Screening crystals of space group P4/mmm for a set maximum zone-centre phonon frequency without LO shift

Among 14 crystals of space group P4/mmm, we search for one with a maximum zone-centre phonon frequency without LO shift of 807.4 cm⁻¹, within 20.0 cm⁻¹, calculating each candidate in turn with PET-OMat-S in UPET.

From earlier calculations, the volume per atom of each candidate is known. The values are as follows.

| candidate | volume per atom (Å³) |
|---|---|
| TaW2Mo | 16.51 |
| Y2AlFeO6 | 10.53 |
| La2ZnSiO6 | 11.55 |
| Sr2TiNbO6 | 13.02 |
| Sr2MnSnO6 | 12.86 |
| Sr2NbVO6 | 13.12 |
| Fe2Pd5Pt | 14.72 |
| WSi2 | 16.06 |
| BaCaHf2O6 | 14.30 |
| Fe4Ni3Pt | 11.92 |
| HfNbC2 | 11.93 |
| Mn6AlNiC2 | 10.98 |
| Mn2NiPd | 13.65 |
| MnGa2Fe | 13.12 |

Earlier data on crystals of space group P4/mmm suggest that the volume per atom and the maximum zone-centre phonon frequency without LO shift move apart: a larger volume per atom mostly comes with a lower maximum zone-centre phonon frequency without LO shift. The choice of candidates follows this.

For WSi2, the first candidate, the calculation returns 488.3 cm⁻¹. The result falls short. The next candidate, Mn2NiPd, has a smaller volume per atom of 13.65 Å³ and yields 231.8 cm⁻¹. Against expectation, Mn2NiPd takes the result further from the target. The volume per atom clearly does not settle everything, and the search goes on. To raise the value, we try Mn6AlNiC2, with a volume per atom of 10.98 Å³, which is smaller. It returns 731.8 cm⁻¹. On a straight line, the target sits at a volume per atom around 10.58 Å³. We pick Y2AlFeO6, whose volume per atom of 10.53 Å³ comes closest, and obtain 810.1 cm⁻¹. That matches the target of 807.4 cm⁻¹, and the search ends after four runs.